Question: which biaxial strain in the (010) plane gives Ni3Sn4 (C2/m) a mean nearest-neighbour distance of 2.5757 Å, to within 0.0009 Å? Runs with GPAW 26.7.0 at the PBEsol level settle it. The possible settings are -0.8, 0, +0.8 and +1.6 %, and no others.

A first calculation at 0 % yields 2.5681 Å. So far the result is too low, and stretching a crystal usually moves its atoms apart. The search therefore moves to +0.8 %, with 2.5722 Å.

A linear estimate from the last two runs puts the target at about +1.48 %, so we run the closest setting, +1.6 %, and get 2.5763 Å. That is within tolerance, so no further run is needed. The search took three runs.